This search looked for the strain along [110] under uniaxial stress at which Ba2ZrTiO6 (P4/mmm) had a volume per atom of 13.77 Å³, within 0.01 Å³. All runs used rigid-ion Morse in LAMMPS. Runs were limited to -1.2, 0, +1.2 and +2.4 %, and the answer was sought among these settings only.

At +1.2 %, the first calculation gave 13.93 Å³.

The next setting followed from physics: stretching a crystal usually gives it more volume. As the value was too high, we ran 0 %, which gave 13.85 Å³.

From the last two runs, a linear estimate placed the target near -1.2 %. We used the closest available setting, -1.2 %, and obtained 13.77 Å³.

The value fell within the tolerance around the target of 13.77 Å³, which ended the search.

Each run described above appears in the table that follows, in the order in which it was carried out.

| strain (%) | volume per atom (Å³) |
|---|---|
| 1.2 | 13.93 |
| 0 | 13.85 |
| -1.2 | 13.77 |